The question is this. At what share of Te replaced by Se does the Young's modulus of MgTe (zinc blende) reach 48.5 GPa, within 0.6 GPa? We answer it with r2SCAN calculations in VASP. The available settings are 0, 25, 50, 75 and 100 %. No others can be run.

To begin, we take 0 %. This yields 36.9 GPa. Starting at an extreme setting gave a value that was too low. Only one direction is now open. The next run uses 25 % and returns 39.4 GPa. Right direction, too small a step. The next run is at 50 %, further on, and gives 41.9 GPa. The value moved towards the target but did not reach it. So we carry on to 100 %. It gives 48.2 GPa. This is within the tolerance, so the search ends.